### The biaxial strain in the (001) plane needed for a given minimum direct gap of MgAlGaO4 (Imma)

At which biaxial strain in the (001) plane does the minimum direct gap of MgAlGaO4 (Imma) reach 4.054 eV, within 0.020 eV? Calculations with PBEsol in VASP 6.6.1 answer the question. Calculations are available only at -1.5, 0, +1.5 and +3 %.

At +1.5 %, the first calculation gives 3.736 eV. Too low so far. A second run at 0 % is needed to see which way to go, and it gives 3.897 eV.

A linear estimate from the two latest runs gives about −1.5 %. Running at −1.5 %, the closest available setting, yields 4.064 eV. Since the value is now within the tolerance, no further runs are needed. The search took three runs in all.

The runs are listed here in the order in which they were made.

| strain (%) | minimum direct gap (eV) |
|---|---|
| 1.5 | 3.736 |
| 0 | 3.897 |
| −1.5 | 4.064 |